The task is to find the biaxial strain in the (0001) plane at which the strain normal to the plane of CdCu2O3 (P3m1) reaches -1.08 %, within 0.20 %. Each run is a PBEsol calculation in VASP. The set of permitted settings is limited to -1.6, -0.8, +0.8 and +1.6 %.

The first run, at -0.8 %, gives 0.84 %.

The current value is too high. Since a crystal that is stretched in a plane usually gets thinner across it, the next run uses +0.8 %, which gives -0.80 %.

Not far enough yet, so the search continues in the same direction to +1.6 %, which gives -1.59 %.

Between +0.8 % and +1.6 % the result passes the target of -1.08 %, but both values stay outside the tolerance and no further setting is available. The best result is -0.80 %, at +0.8 %. A straight line through the two results reaches the target at about +1.08 %.